The aim was to find the biaxial strain in the (001) plane at which the volume per atom of ZnIn2Te4 (I-4) reached 34.87 Å³, within 0.06 Å³. Calculations with PBE in VASP were used. Runs were possible only at -1.6, -0.8, 0, +0.8 and +1.6 %.

The search started at 0 %, which gave 35.20 Å³.

The last value came out too high. As stretching a crystal usually gives it more volume, the appropriate side was clear, and -1.6 % produced 34.58 Å³.

A linear estimate from the last two runs put the target near -0.85 %. The run at -0.8 %, the closest setting available, gave 34.89 Å³.

This was close enough to 34.87 Å³ to end the search. In total it took three runs.